The goal is a minimum direct gap of 1.27 eV, within 0.10 eV, among 9 crystals that contain gallium. The candidates are calculated one by one with optB88-vdW in VASP 6.6.1. The geometries were taken from an earlier relaxation with r2SCAN.

We already have the mean atomic mass for all candidates, and it is listed here.

| candidate | structure | mean atomic mass (u) |
|---|---|---|
| GaIn2AsP2 | Cm | 72.71 |
| Ba2TaGaO6 | Fm-3m | 62.13 |
| Ga5As3P2 | R3m | 63.53 |
| Sc2AlGaN4 | P3m1 | 30.33 |
| GaBO3 | R-3c | 25.71 |
| Li2GaInS4 | I-4 | 40.83 |
| LaGa2BiO6 | I-42m | 58.33 |
| Zn2GaAgTe4 | I-42m | 102.34 |
| AlGaIn2N4 | P3m1 | 47.80 |

Since earlier results for crystals that contain gallium show that those with a higher mean atomic mass mostly have a smaller minimum direct gap, we let the mean atomic mass guide which candidate comes next.

1. The search begins with Sc2AlGaN4, at 2.81 eV.
2. That is too high, so a crystal with a higher mean atomic mass is next: AlGaIn2N4, whose mean atomic mass is 47.80 u. It gives 0.51 eV.
3. Drawing a straight line through the two latest results suggests a mean atomic mass of roughly 42.03 u. The closest remaining crystal is Li2GaInS4, at 40.83 u, which yields 2.53 eV.

The search is closed without a match. In the course of three runs, the computed results and the search rule together indicated that the crystal we want should have a mean atomic mass between 40.83 u and 47.80 u, yet none of the candidates still left to try has a mean atomic mass in that span. The closest we came was with AlGaIn2N4, at 0.51 eV.